Selection from carbon-doped crystals on the basis of maximum gap near the Fermi level

The task is to find which of 11 carbon-doped crystals has a maximum gap near the Fermi level of 9.58 eV, to within 0.20 eV. The maximum gap near the Fermi level is calculated for one candidate at a time with GFN1-xTB in tblite 0.8.0. Values of distance to the site's neighbours from earlier calculations are available for all candidates and are given here.

| candidate | crystal structure | defect | mean distance to neighbours (Å) |
|---|---|---|---|
| Si | R-3m | C-doped, +1% biaxial strain in the (111) plane, cell of 32 atoms | 2.053 |
| AlB5N6 | Cm | C-doped, cell of 48 atoms | 1.621 |
| Si2Ge | P-3m1 | C-doped, cell of 24 atoms | 2.125 |
| B2PN | P-4m2 | C-doped, cell of 32 atoms | 1.629 |
| Si3Ge | R3m | C-doped, +1.5% biaxial strain in the (0001) plane, cell of 28 atoms | 2.041 |
| BN | zinc blende | C-doped, cell of 54 atoms | 1.575 |
| SiGe | P3m1 | C-doped, cell of 54 atoms | 2.149 |
| B6AsP5 | Cm | C-doped, cell of 36 atoms | 1.687 |
| B6PN5 | R3 | C-doped, cell of 48 atoms | 1.610 |
| Si4Ge5Sn | Cm | C-doped, cell of 30 atoms | 2.073 |
| Si5PbN8 | R-3m | C-doped, cell of 28 atoms | 1.992 |

For carbon-doped crystals, previous results indicate that the maximum gap near the Fermi level is mostly smaller where the distance to the site's neighbours is larger. The choice of the next candidate follows this trend.

1. Starting with C-doped Si3Ge, the maximum gap near the Fermi level comes out at 0.37 eV.
2. The value falls short of the target. We therefore moved to C-doped BN, whose distance to the site's neighbours is smaller at 1.575 Å, and obtained 9.54 eV.

This is the crystal sought, and the search ends after two runs.